The question was at which biaxial strain in its plane the band gap of ZrSnS4 (single layer) reached 1.147 eV, within 0.004 eV. It was answered with HSE06@PBE calculations in GPAW. The geometries used here came from an earlier relaxation with PBE. Runs were available for -1, -0.5, 0, +0.5 and +1 %, and only for these.

At 0 %, the starting point, the result was 1.123 eV.

Too low so far. The direction could not be told from one run, so a run at +0.5 % was added, which gave 1.146 eV.

Since this met the target within the tolerance, the search was complete after two runs.